Screening films that contain oxygen by electron affinity

Which of 11 films that contain oxygen has an electron affinity of 3.56 eV, within 0.20 eV? We calculate the electron affinity for one candidate at a time with PBE in GPAW 26.7.0. All structures had been relaxed beforehand with PBEsol. For each candidate the band gap is already known from previous calculations, as shown below.

```
candidate,crystal structure,film,band gap (eV)
GaInO3(0001),R-3,18.8 Å,1.8
SnO2(110),I4_1/amd,5.7 Å,2.1
TiO2(100),P4_2/mnm,4.6 Å,3.3
AgAsO2(001),C2,6.3 Å,2.2
BeO(10-10),wurtzite,9.3 Å,6.5
HfO2(010),Pca2_1,10.0 Å,3.6
GeSnO4(001),P-42_1m,18.3 Å,0.2
In2Ge2O7(110),C2/m,5.2 Å,1.6
Mg2Pt3O8(0001),R-3m,9.7 Å,1.8
Al2O3(11-20),R-3,7.2 Å,3.6
ZrHfO4(001),P2_1,10.5 Å,2.2
```

Earlier results for films that contain oxygen suggest a rule. Those with a larger band gap mostly show a smaller electron affinity, and this steers the choice.

1. For BeO(10-10), the first candidate, the calculation gives 0.35 eV.
2. This is too low, so the next candidate has a smaller band gap: Al2O3(11-20), with 3.6 eV. It gives 3.59 eV.

With this result the target of 3.56 eV is met, and the search among the crystals is complete.